## Finding a target change in volume per atom among point defects in crystals that contain tungsten

To find, among 10 point defects in crystals that contain tungsten, the one with a change in volume per atom of 1.252 %, within 0.100 %, I calculated the candidates one by one using PBE+D3(BJ) in VASP. The table below lists the distance to the site's neighbours of each candidate, taken from earlier calculations.

| candidate | crystal structure | defect | mean distance to neighbours (Å) |
|---|---|---|---|
| W2TeSe3 | P3m1 | Sb-doped, cell of 24 atoms | 2.78 |
| W2Se3S | P3m1 | P-doped, cell of 24 atoms | 2.42 |
| Nb2W2Te3Se5 | P3m1 | I-doped, cell of 36 atoms | 2.76 |
| TaWS4 | P-6m2 | 25% P, +1% biaxial strain in the (0001) plane | 2.46 |
| VW2MoS8 | P3m1 | 12.5% Sb | 2.90 |
| WSnSe4 | P-6m2 | Bi-doped, cell of 24 atoms | 2.83 |
| W4SeS7 | Cm | 7.14% P | 2.42 |
| TiWTe2S2 | P-6m2 | 25% Cl | 2.46 |
| WMoTe2S2 | Pm | 12.5% Sb | 2.73 |
| WMoTe2Se2 | P-6m2 | 25% Bi, +1.2% biaxial strain in the (0001) plane | 2.95 |

Among point defects in crystals that contain tungsten, a larger distance to the site's neighbours has mostly gone with a larger change in volume per atom in earlier results, which helped decide which candidate to try. For VW2MoS8 with 12.5% Sb, the first one I calculated, the result was 3.191 %. To bring the value down, the next candidate needed a smaller distance to the site's neighbours, so I took WMoTe2S2 with 12.5% Sb (2.73 Å), which gave 1.318 %. This is therefore the crystal the search was meant to find, reached after two runs.